### Finding a target shear modulus among crystals of space group I-4m2

To find a crystal with a shear modulus of 14 GPa, within 1 GPa, candidates from a set of 8 crystals of space group I-4m2 are calculated one by one. The calculations use HSE06 in the unnamed plane-wave code.

The table below lists the volume per atom of each candidate, taken from earlier calculations.

```
candidate,volume per atom (Å³)
Mg2Cd3Te5,34.7
Mg2Cd3S5,24.3
Mg2Cd3Se5,27.9
SrZnCuGe2,19.5
BaMgSi3,22.3
BaMgAl3,25.1
Ga2CuPS2,19.5
SrTaNiAs2,20.7
```

Among crystals of space group I-4m2, earlier results suggest that the shear modulus mostly falls as the volume per atom rises. The search uses this to choose the next candidate. Ga2CuPS2 is calculated first, with a result of 42 GPa. To bring the result down, the search picks a crystal with a larger volume per atom: Mg2Cd3Se5 (27.9 Å³). It gives 17 GPa. That is above the target. The next candidate therefore has a larger volume per atom: Mg2Cd3Te5, at 34.7 Å³, which gives 14 GPa. This crystal meets the target of 14 GPa, which ends the search.